**Finding the thickness of a film with (11-20) faces at which HgCdTe2 (P3m1) has a desired electron affinity**

This study addressed the thickness of a film with (11-20) faces required for an electron affinity of 3.371 eV in HgCdTe2 (P3m1), within 0.040 eV. The electron affinity was calculated with r2SCAN using VASP. Only the settings 4.6, 6.9, 9.2 and 11.5 Å were available for the calculations.

At 11.5 Å, the initial run resulted in 4.146 eV. An extreme setting was used first, and its result was too high. This left settings on one side only. Of these, 6.9 Å was calculated next, with a result of 3.797 eV.

Since the last change was in the correct direction but too small, we continued to 4.6 Å and obtained 3.378 eV. With this value within the tolerance, the search ended.

The following table records every run described above, in chronological order.

```
thickness (Å)  electron affinity (eV)
11.5                            4.146
6.9                             3.797
4.6                             3.378
```